# Target mean nearest-neighbour distance of HfTa2VO8 (C222) and the corresponding pressure

We require the pressure that brings the mean nearest-neighbour distance of HfTa2VO8 (C222) to 1.9723 Å (tolerance 0.0010 Å). Runs were made with VASP at the PBEsol level. For this study, calculations are possible at 0, 3, 6, 9 and 12 GPa and at no other setting.

The first run, at 0 GPa, gives 1.9986 Å.

The value so far is too high. Since pressure usually brings the atoms closer together, the next setting is 3 GPa, on the side this indicates. It gives 1.9917 Å.

Drawing a straight line through the two most recent results puts the target near 11.4 GPa. At 12 GPa, the closest available setting, the result is 1.9729 Å.

That lies within tolerance, and no further runs are needed.